## Search among films that contain oxygen for a crystal with a prescribed electron affinity

Among 11 films that contain oxygen, we searched for one with an electron affinity of 2.79 eV, within 0.10 eV, calculating one candidate at a time with VASP at the PBE+D4 level. Prior to these calculations, all structures were relaxed with PBEsol.

Earlier calculations provide the band gap for every candidate, as summarized below.

| candidate | crystal structure | film | band gap (eV) |
|---|---|---|---|
| Bi2O3(010) | P2_1/c | 8.1 Å | 2.41 |
| MgZnO2(110) | P4/mmm | 4.2 Å | 1.25 |
| Si2N2O(110) | Cmc2_1 | 9.4 Å | 3.64 |
| GaInO3(0001) | R-3 | 14.1 Å | 1.79 |
| Bi2TeO2(101) | I4/mmm | 3.8 Å | 0.97 |
| K3Ca3C3S2O7F3(11-20) | – | 8 Å, S at the surface | 3.39 |
| SiO2(0001) | P3_221 | 10.9 Å | 3.78 |
| In2O3(110) | C2/m | 12.7 Å | 0.99 |
| KCaCO3F(11-20) | – | 8 Å, O at the surface | 3.92 |
| Bi2SeO2(101) | I4/mmm | 11.1 Å | 1.37 |
| Na2LiN3O6(010) | Imm2 | 15.4 Å | 2.18 |

In earlier results for films that contain oxygen, crystals with a larger band gap mostly had a smaller electron affinity, which guides the selection here.

The first candidate is KCaCO3F(11-20), with a calculated electron affinity of 1.83 eV. Being too low, this led us to a candidate with a smaller band gap, namely Bi2O3(010) (2.41 eV), for which the calculation gives 2.62 eV. On a linear estimate, the target should be met at a band gap near 2.09 eV. Na2LiN3O6(010), with a band gap of 2.18 eV, is the nearest of the remaining crystals and gives 2.84 eV. The search therefore ends with this crystal, which is the one that was sought.